## A search through crystals of space group R-3c that contain oxygen for a wanted value of density

We look for a crystal with a density of 9.68 g/cm³, give or take 0.30 g/cm³, among 9 crystals of space group R-3c that contain oxygen. The calculations use PBEsol in VASP 6.6.1 and are done for one candidate at a time. The table below lists the candidates with their mean atomic mass, which is already known.

```
candidate  mean atomic mass (u)
SrCO3                        30
PrAlO3                       43
ScGaO3                       33
ScBO3                        21
ScAlO3                       24
Bi2O3                        93
CoCO3                        24
PtPb4O6                     102
KBiO3                        59
```

For crystals of space group R-3c that contain oxygen, earlier results suggest that the density tends to be higher when the mean atomic mass is higher. We let this guide the search.

1. We start with PrAlO3. The calculation gives 6.85 g/cm³.
2. Since the value is too low, we look for a higher mean atomic mass. Bi2O3, at 93 u, gives 9.75 g/cm³.

The result fits the target of 9.68 g/cm³, so this is the crystal we wanted. In all, the search took two runs.